The biaxial strain in the (110) plane at which Zr3HfC4 (Pm-3m) reaches a given density

This part of the data set asks at which biaxial strain in the (110) plane the density of Zr3HfC4 (Pm-3m) reaches 8.373 g/cm³, within 0.030 g/cm³. The answer comes from calculations with PBEsol in the unnamed code. The settings covered by the runs are -2.4, -1.2, 0, +1.2 and +2.4 %. No other settings can be checked with this data.

The first run, at 0 %, gives 8.243 g/cm³. So far the value is too low. It is known that stretching a crystal usually lowers its density. This points to -1.2 % as the next setting, and the run there gives 8.389 g/cm³. Since this falls within the tolerance, the search is complete. If one interpolates between the runs, a value of exactly 8.373 g/cm³ corresponds to about -1.07 %.